**Identifying a crystal with a given band gap among crystals that contain indium**

Among 12 crystals that contain indium, we look for a band gap of 1.237 eV, allowing a tolerance of 0.090 eV. The band gap is computed with PBE in Quantum ESPRESSO, one candidate at a time. All structures used here were relaxed beforehand with LDA.

As a guide, the known values of the mean atomic mass are listed below for each candidate.

| candidate | mean atomic mass (u) |
|---|---|
| TiInNi (Amm2) | 73.8 |
| Al2GaInO6 (Cm) | 33.5 |
| Ga7InSb8 (P3m1) | 98.6 |
| In2CoNi (P4/mmm) | 86.8 |
| Al3InN4 (Pm-3m) | 31.5 |
| Sc2AlInN4 (Pmmm) | 36.0 |
| Y3In5N8 (Cmm2) | 59.6 |
| AgInTe2 (I-42d) | 119.5 |
| In4As3N (Pmm2) | 87.3 |
| ScInN2 (P3m1) | 46.9 |
| In2SbP (Cm) | 95.6 |
| In2AsP (P3m1) | 83.9 |

Earlier results for crystals that contain indium show that those with a higher mean atomic mass mostly have a smaller band gap. This tendency guides the choice among the candidates.

For ScInN2, the first candidate, the band gap comes out as 1.577 eV.

With the result above the target, we continue with Y3In5N8, whose mean atomic mass is higher at 59.6 u. It gives 1.178 eV.

This value agrees with the target of 1.237 eV within the tolerance, so this crystal is the one looked for.